This section searches 10 crystals of space group I4mm for a shear modulus of 162.4 GPa within 3.0 GPa, calculating one candidate after another with PET-MAD-S 1.6 in UPET.

The table lists the volume per atom of each candidate as obtained in earlier calculations.

```
candidate      volume per atom (Å³)
Ta2W2Mo                        16.6
Zn2InCd3Pt2                    17.6
BaSr2Sc2S6                     26.3
LaAl3Pd                        20.4
ZrHf2TiCu4Si8                  14.8
KNa3Ga6                        24.2
LaScInN3                       14.5
LaAl3Pt                        20.4
AlGaInP3                       19.4
Ti2VC2N                         9.6
```

Rule from earlier results, limited to crystals of space group I4mm: a larger volume per atom mostly goes with a lower shear modulus. This rule guides the choice.

The first run, on LaScInN3, yields 68.6 GPa.

The value is below the target, which calls for a smaller volume per atom. Ti2VC2N, at 9.6 Å³, gives 164.3 GPa.

This is the crystal sought. The search is complete after two runs.